# Density of ZrHfO4 (Pc) as a function of strain along [010] under uniaxial stress

This section searches for the strain along [010] under uniaxial stress that gives ZrHfO4 (Pc) a density of 8.03 g/cm³, with a tolerance of 0.01 g/cm³. All runs use PBE, as implemented in GPAW. Calculations are available only at -2, -1, 0, +1 and +2 %.

A first calculation at 0 % gives 8.06 g/cm³. It is known that stretching a crystal usually lowers its density. With the value so far too high, the search moves to +2 %, which yields 7.99 g/cm³. A straight line through the two latest runs meets the target at roughly +0.9 %. The next run is therefore at +1 %, the nearest available setting, giving 8.03 g/cm³. The result lies within the tolerance, so the search stops here.